### Selection among crystals that contain indium by minimum direct gap

To identify which of 15 crystals that contain indium has a minimum direct gap of 3.01 eV within 0.20 eV, we compute the minimum direct gap of individual candidates sequentially with PBEsol0 in VASP. The crystal structures were relaxed beforehand with PBE. The table below lists the previously known mean atomic mass of each candidate.

<table>
<tr><th>candidate</th><th>mean atomic mass (u)</th></tr>
<tr><td>Al2In4As3P3 (P3m1)</td><td>69.2</td></tr>
<tr><td>Al5InN6 (P2/m)</td><td>27.8</td></tr>
<tr><td>Mg2VInO6 (Cc)</td><td>31.0</td></tr>
<tr><td>YIn2N3 (P-3m1)</td><td>60.1</td></tr>
<tr><td>Sc3InN4 (Pmmm)</td><td>38.2</td></tr>
<tr><td>CaIn2Si2O8 (P-3c1)</td><td>34.9</td></tr>
<tr><td>Al4In2Sb4AsP (P3m1)</td><td>77.5</td></tr>
<tr><td>LiInO2 (P-6m2)</td><td>38.4</td></tr>
<tr><td>AlIn2Cu3O6 (C2/m)</td><td>45.3</td></tr>
<tr><td>In8Te6SeS (Cmm2)</td><td>112.2</td></tr>
<tr><td>Al3GaIn2P6 (P3m1)</td><td>47.2</td></tr>
<tr><td>Sc4InN5 (I4/mmm)</td><td>36.5</td></tr>
<tr><td>ScInN2 (R-3m)</td><td>46.9</td></tr>
<tr><td>InB3P4 (P-43m)</td><td>33.9</td></tr>
<tr><td>AlGaInN3 (P3m1)</td><td>42.3</td></tr>
</table>

Among crystals that contain indium, previous calculations indicate that a higher mean atomic mass generally accompanies a smaller minimum direct gap, and the selection is made accordingly. The first candidate is CaIn2Si2O8, with a calculated minimum direct gap of 5.12 eV. With the result too high, Al2In4As3P3 is selected for its higher mean atomic mass (69.2 u). Its calculated value is 1.76 eV. The linear estimate based on the preceding two results gives a mean atomic mass of roughly 56.4 u. We therefore calculate YIn2N3 (60.1 u), the closest remaining candidate, and obtain 2.39 eV. A linear estimate from the two most recent results suggests a mean atomic mass of approximately 51.1 u. The nearest remaining candidate is Al3GaIn2P6, with 47.2 u, which yields 2.58 eV. With the result too low, LiInO2 is selected for its lower mean atomic mass (38.4 u). Its calculated value is 2.94 eV. Accordingly, this is the crystal in question, and the search ends here.